### Selecting from point defects in crystals that contain nitrogen by substitution energy

The aim is to find, among 8 point defects in crystals that contain nitrogen, a crystal whose substitution energy is 3.06 eV to within 0.10 eV. The substitution energy was computed with r2SCAN in the unnamed plane-wave code, one candidate at a time. Below, the candidates are listed together with their change in volume per atom from earlier calculations.

| candidate | crystal structure | defect | change in volume (%) |
|---|---|---|---|
| Sc3InN2 | P6_3/mmc | As-doped, cell of 36 atoms | 3.74 |
| TaN | WC type | P-doped, cell of 36 atoms | 2.71 |
| Y2CN2O2 | P6_3/mmc | Si-doped, cell of 42 atoms | 1.79 |
| SiGeSnN4 | P2_1/m | Sb-doped, cell of 28 atoms | 1.14 |
| Sr6GaN5 | P6_3/mcm | C-doped, cell of 24 atoms | 1.09 |
| Zr3CN | R-3 | Sc-doped, cell of 30 atoms | -0.20 |
| AlGa2N3 | R3 | Si-doped, cell of 48 atoms | 0.10 |
| TaWN2 | Pmm2 | C-doped, cell of 24 atoms | 0.34 |

Earlier results for point defects in crystals that contain nitrogen show that those with a larger change in volume per atom mostly have a higher substitution energy. We use this to guide the choice of candidates. The search begins with Si-doped Y2CN2O2. Its substitution energy is 1.91 eV. Too low a value calls for a larger change in volume per atom. The next candidate is P-doped TaN, at 2.71 %, and it gives 3.13 eV. That matches the target of 3.06 eV, so this is the crystal sought, found after two runs.